## Target lattice parameter a of SiGe2 (C2/m) by varying the pressure

At which pressure does the lattice parameter a of SiGe2 (C2/m) reach 12.8133 Å, within 0.0200 Å? Calculations with PET-OMat-S in UPET answer this. No setting other than 0, 2, 4 and 8 GPa can be run.

A first calculation at 0 GPa yields 13.2437 Å.

With the value too high and given that pressure usually shortens the lattice parameters, the search continues at 4 GPa: 13.0074 Å.

A linear estimate from the last two runs puts the target at about 7.3 GPa, so we run the closest setting, 8 GPa, and get 12.8190 Å.

That is within tolerance, so no further run is needed. The search took three runs.